The search covers 9 crystals of space group P-3m1, with a target effective hole mass of 1.782 mₑ and a tolerance of 0.050 mₑ. Calculations are made with GLLB-SC in GPAW 26.7.0, one candidate at a time. The crystal structures were relaxed with r2SCAN+D3(BJ) before these calculations. The table below lists the band gap of every candidate, as obtained in earlier calculations.

| candidate | band gap (eV) |
|---|---|
| HfSn2S6 | 2.28 |
| In4SeS3 | 1.59 |
| CaH2O2 | 8.32 |
| HfSn4Se10 | 1.16 |
| TiSn3Se4S4 | 0.87 |
| MgH2O2 | 8.37 |
| GeSn3Se4S4 | 0.61 |
| ZrSn3Se4S4 | 1.41 |
| SiSn3Se4S4 | 1.08 |

Earlier results for crystals of space group P-3m1 show that those with a larger band gap mostly have a larger effective hole mass. This is used to guide the choice of candidates.

1. For GeSn3Se4S4, the first candidate, the effective hole mass comes out as 0.556 mₑ.
2. Since the value is too low, CaH2O2 is calculated next for its larger band gap of 8.32 eV. The result is 1.681 mₑ.
3. This is too low, so a crystal with a larger band gap is taken next: MgH2O2, with 8.37 eV. It gives 1.767 mₑ.

This matches 1.782 mₑ within the tolerance, so the search is concluded with this crystal.